Screening films with (10-10) faces that contain carbon for a target density of states near the Fermi level

Which of 16 films with (10-10) faces that contain carbon has a density of states near the Fermi level of 0.451 states/eV per atom, within 0.020 states/eV per atom? This was determined by calculating the density of states near the Fermi level of one candidate at a time in GPAW with PBE. The following table lists the previously calculated mean nearest-neighbour distance of each candidate.

\begin{tabular}{lrrr}
\hline
candidate & crystal structure & film & mean nearest-neighbour distance (Å) \\
\hline
Nb2C(10-10) & CdI2 type & 8.1 Å & 2.15 \\
Ti3CN2(10-10) & P-3m1 & 10.5 Å & 2.02 \\
HfTi2C3(10-10) & P-3m1 & 10.9 Å & 2.11 \\
WSiC2(10-10) & P6\_3mc & 10.8 Å & 1.90 \\
Ta4W2C3(10-10) & – & 8 Å, W at the surface & 2.13 \\
Ta4V2C3(10-10) & – & 8 Å, V at the surface & 2.12 \\
FeBC(10-10) & P6\_3mc & 4.7 Å & 1.69 \\
ZrHf2C3(10-10) & P-3m1 & 11.4 Å & 2.23 \\
Ta2Nb4C3(10-10) & – & 8 Å, Ta at the surface & 2.15 \\
RbC8(10-10) & P6/mmm & 12.9 Å & 1.62 \\
Ta2C(10-10) & CdI2 type & 10.8 Å & 2.16 \\
Zr2CN(10-10) & R-3m & 5.7 Å & 2.10 \\
Mo4AsC3(10-10) & – & 10 Å, As at the surface & 2.19 \\
Ta2VC3(10-10) & P-3m1 & 5.4 Å & 2.01 \\
TiVC2(10-10) & R-3m & 3.5 Å & 1.99 \\
NbC(10-10) & P6\_3/mmc & 6.4 Å & 2.09 \\
\hline
\end{tabular}

Since earlier results for films with (10-10) faces that contain carbon show that a higher density of states near the Fermi level is mostly found together with a larger mean nearest-neighbour distance, the candidates were chosen accordingly.

Starting with Ta2Nb4C3(10-10), a value of 0.956 states/eV per atom is found.

Too high a value is obtained, so the search moves to a smaller mean nearest-neighbour distance. RbC8(10-10), at 1.62 Å, gives 0.460 states/eV per atom.

With the target of 0.451 states/eV per atom matched within tolerance, the search ends at this crystal after two runs.